Among 10 crystals of space group Cm that contain arsenic, one with a minimum direct gap of 2.2 eV ± 0.1 eV is sought. Each candidate is calculated in turn, using HSE06@PBE in GPAW. Structures: relaxed with PBEsol prior to these calculations. The mean atomic mass of each candidate is already known:

```
candidate   mean atomic mass (u)
Al6SbAsP4                   40.2
Al2BAsN4                    24.5
Ga3SbAsP                    72.8
In7As3P4                    82.3
Al2In2As3P                  67.4
Al4B2As5P                   44.6
AlGaInAs3                   72.7
Al3Ga2AsP4                  41.9
Al2InAs3                    65.6
K4AgAuSbAs                  82.2
```

For crystals of space group Cm that contain arsenic, earlier results indicate that minimum direct gaps mostly fall as mean atomic masses rise. Candidates are chosen accordingly. In7As3P4 is calculated first: 0.8 eV. The value is too low. Al4B2As5P, with a lower mean atomic mass of 44.6 u, comes next and gives 1.0 eV. That is too low. Next comes a crystal with a lower mean atomic mass: Al2BAsN4, at 24.5 u. It gives 2.8 eV. Too high. Next is Al3Ga2AsP4, with the higher mean atomic mass of 41.9 u, giving 2.7 eV. In total, four runs were made. The wanted mean atomic mass was expected between 41.9 u and 44.6 u, judging by the results and the rule that directed the search. The untried candidates all lie outside this range. The closest result belongs to Al3Ga2AsP4: 2.7 eV.